Calculations with PBEsol in Quantum ESPRESSO serve to find the strain along [0001] under uniaxial stress at which the density of TiWCN (P3m1) equals 10.83 g/cm³ within 0.01 g/cm³. Calculations are available only at -3, -2, -1 and 0 %.

The initial run at 0 % yields 10.67 g/cm³. Since stretching a crystal usually lowers its density and the present value is too low, −2 % is the natural next setting. It yields 10.83 g/cm³. The result meets the target of 10.83 g/cm³ within the tolerance, so the search stops here.